# Finding the share of Si replaced by Ge that gives Si2N2O (Cmc2_1) the wanted band gap

We look for the share of Si replaced by Ge at which Si2N2O (Cmc2_1) has a band gap of 3.0 eV, within 0.1 eV, and run LDA calculations in the unnamed code to find it. Only 0, 25, 50, 75 and 100 % are available as settings for the runs.

We start at 50 % and get 4.0 eV.

The value is too high. With only one run we cannot tell the direction, so a second run at 25 % follows and gives 4.3 eV.

Since that step goes the wrong way, we try 75 %, on the other side, which gives 3.4 eV.

A straight line through the last two points meets the target at roughly 97 %. At 100 %, the nearest setting, we get 3.0 eV.

This meets the target of 3.0 eV within the tolerance, which ends the search after four runs.